### Adjusting the share of Si replaced by Sn to set the lattice parameter c of Si5Ge3 (Cm)

The target is a lattice parameter c of 7.67 Å for Si5Ge3 (Cm), with a tolerance of 0.04 Å. We vary the share of Si replaced by Sn and calculate each setting with SevenNet-l3i5 in SevenNet 0.13.0. For this question the available settings are 0, 40, 60, 80 and 100 %. Intermediate values cannot be run.

A first run at 40 % yields 7.21 Å. Too low so far. We need a second point to see the trend, and a run at 0 % gives 6.82 Å. The last two points, joined by a straight line, suggest about 87 %. We take the nearest available setting, 80 %, which gives 7.50 Å. Drawing a straight line through the last two results, we expect the target at about 100 %. The nearest setting we can use is 100 %, and it gives 7.65 Å. This meets the target of 7.67 Å within the tolerance, so no further runs are needed.